Matching a chosen formation energy within crystals that contain magnesium

Aim: among 14 crystals that contain magnesium, find one with a formation energy of -2.092 eV/atom, within 0.100 eV/atom. Candidates are calculated one by one with PBE+D3(BJ) in CP2K.

From earlier calculations, the candidates have the following values of volume per atom.

```
candidate,volume per atom (Å³)
MgB2F8 (P-3m1),12.252
MgZn4O5 (R3m),12.152
MgZn3Si4N8 (P1),10.454
LiMg (WC type),20.270
Mg5Sn2O7 (C2/m),12.484
MgSiN2 (I-42d),10.638
MgGeAs2 (I-42d),24.807
Mg4ZnO5 (I4/m),9.695
MgTl2As2 (R-3m),26.716
MgHg5Te3Se3 (P3m1),32.239
MgCdGe2As4 (P222_1),25.145
MgZnO2 (R-3m),9.744
MgZnSn2O6 (R3),11.758
MgS2 (R-3m),20.616
```

In earlier results for crystals that contain magnesium, the formation energy was mostly higher where the volume per atom was larger. This rule, limited to crystals that contain magnesium, informs the selection.

1. The search starts with MgZnSn2O6, whose formation energy comes out at -1.724 eV/atom.
2. Too high. The next candidate should have a smaller volume per atom, so Mg4ZnO5 (9.695 Å³) is tried. It gives -2.462 eV/atom.
3. A straight line through the last two results puts the target at a volume per atom of about 10.729 Å³. Of those left, MgSiN2 comes nearest (10.638 Å³) and gives -1.261 eV/atom.
4. That is too high, so next comes a crystal with a smaller volume per atom: MgZnO2, at 9.744 Å³. It gives -2.069 eV/atom.

This is the crystal that was looked for, so the search ends here.